## Selecting by electron affinity among films with (110) faces

The task is to identify, from 13 films with (110) faces, a crystal whose electron affinity equals 4.4 eV within 0.1 eV. I proceed candidate by candidate, calculating the electron affinity with PBEsol in GPAW.

For each candidate I already have the mean nearest-neighbour distance from previous calculations, which the following table lists.

```
candidate,crystal structure,film,mean nearest-neighbour distance (Å)
TlCuSe2(110),I-42d,4.1 Å,2.393
SrTe(110),rock salt,9.4 Å,3.208
GeSe2(110),I-42d,8.2 Å,2.298
GeSnSeS(110),Pmc2_1,14.6 Å,2.496
KNaLi2Te2(110),Pmma,9.3 Å,2.857
GaP(110),zinc blende,7.8 Å,2.352
ZnGeP2(110),I-42d,3.8 Å,2.260
CuBS2(110),I-42d,3.5 Å,1.917
CdTe(110),zinc blende,13.8 Å,2.768
AlAs(110),zinc blende,14.2 Å,2.447
CdSe(110),zinc blende,4.3 Å,2.557
GeO2(110),rutile,9.4 Å,1.860
MgGeP2(110),I-42d,8.2 Å,2.344
```

My choice is guided by earlier results for films with (110) faces, in which those with a larger mean nearest-neighbour distance mostly show a smaller electron affinity.

A first calculation, for GaP(110), gives 4.2 eV. The result is below the target. Moving to a smaller mean nearest-neighbour distance, I took GeSe2(110), at 2.298 Å, which gives 4.6 eV. As the value is too high, I went on to MgGeP2(110), whose mean nearest-neighbour distance of 2.344 Å is larger. The calculation gives 4.4 eV. With 4.4 eV, MgGeP2(110) lies within the tolerance of the target, and the search ends after three runs.